This section shows how the pressure needed for a lattice parameter a of 10.5313 Å in Cs2InAgCl6 (Fm-3m) can be found by calculation. We accept a deviation of 0.0100 Å and use PBE in VASP 6.6.1. The available settings are limited to 0, 0.5, 1, 1.5 and 2 GPa, and the answer must be sought among these.

A first calculation is made at 0 GPa. The result is 10.6539 Å. Our result is too high, and we use what is known to decide the next step. As pressure usually shortens the lattice parameters, the appropriate setting is 1 GPa. With it we obtain 10.5266 Å. This is within the tolerance of the target, so the search ends here after two runs. Interpolation between the runs places the exact value of 10.5313 Å at about 0.963 GPa.